This search runs through 9 crystals that contain silicon, one calculation at a time, until one has an effective electron mass of 0.924 mₑ, within 0.030 mₑ. All calculations use r2SCAN in VASP 6.6.1.

The starting point is the minimum direct gap of each candidate, which earlier calculations have already supplied:

```json
[
  {"candidate": "SnSiO4 (Pmn2_1)", "minimum direct gap (eV)": 2.9},
  {"candidate": "Si11Ge3 (Imm2)", "minimum direct gap (eV)": 0.7},
  {"candidate": "SiGeS4 (I-4)", "minimum direct gap (eV)": 3.0},
  {"candidate": "SiGeO4 (I-4m2)", "minimum direct gap (eV)": 5.1},
  {"candidate": "YNbSiGeO8 (I-4m2)", "minimum direct gap (eV)": 3.5},
  {"candidate": "Zn2Cu4SiGeS8 (C2)", "minimum direct gap (eV)": 1.3},
  {"candidate": "Al2Ga2SiO8 (Cm)", "minimum direct gap (eV)": 4.2},
  {"candidate": "LuYSi2O7 (C2)", "minimum direct gap (eV)": 5.4},
  {"candidate": "SiGeSn2O8 (C2/m)", "minimum direct gap (eV)": 2.3}
]
```

Earlier results for crystals that contain silicon show that those with a larger minimum direct gap mostly have a larger effective electron mass as well. This trend guides the choice among the candidates.

1. For SiGeSn2O8, tried first, the effective electron mass is 0.267 mₑ.
2. The last result lies below the target, which calls for a larger minimum direct gap. The candidate YNbSiGeO8, at 3.5 eV, yields 2.609 mₑ.
3. Joining the last two results with a straight line points to a minimum direct gap near 2.6 eV. The closest remaining candidate is SnSiO4, at 2.9 eV, which yields 0.324 mₑ.
4. Following a straight line through the latest pair of results gives a minimum direct gap of about 3.1 eV. At 3.0 eV, SiGeS4 is the closest candidate left, and it gives 0.943 mₑ.

The search stops at SiGeS4, whose result of 0.943 mₑ meets the target, after four runs.